Goal: an electron affinity of 4.326 eV, within 0.040 eV, among 11 films that contain antimony. The electron affinity comes from PBE0@PBE calculations in GPAW, one candidate at a time. The crystal structures had been relaxed with LDA before these calculations.

Below, the candidates are listed with their band gap, taken from earlier calculations.

| candidate | crystal structure | film | band gap (eV) |
|---|---|---|---|
| In5Sb3P2(110) | – | 11 Å, P at the surface | 1.44 |
| GaSb(110) | zinc blende | 4.3 Å | 2.19 |
| In2SbAs(110) | – | 9 Å, As at the surface | 1.79 |
| B3SbAsP(11-20) | P3m1 | 6.8 Å | 1.60 |
| SrLiSb(010) | Pnma | 7.1 Å | 2.41 |
| InSb(110) | – | 9 Å, Sb at the surface | 1.92 |
| AlGaSbAs(11-20) | R3m | 8.3 Å | 1.99 |
| IrSbS(110) | Pmn2_1 | 12.1 Å | 1.38 |
| Al3GaSbAs3(010) | Cm | 10.2 Å | 1.84 |
| In5Bi2Sb3(110) | – | 11 Å, Bi at the surface | 1.66 |
| Al3Sb2As(010) | Imm2 | 19.0 Å | 1.75 |

For films that contain antimony, those whose band gap is larger have mostly had an electron affinity that is smaller, according to earlier results. That guides which candidate comes next. The calculation for B3SbAsP(11-20), the first candidate, gives 4.098 eV. Below target. The next choice is In5Sb3P2(110), with a smaller band gap of 1.44 eV, giving 3.933 eV. Against the tendency, In5Sb3P2(110) moved the value away from the target. Band gap is clearly not all that counts. I continue. Since the value is too low, a smaller band gap is needed. IrSbS(110) has 1.38 eV and gives 4.301 eV. With this, the crystal that meets the target of 4.326 eV is found, and the search ends.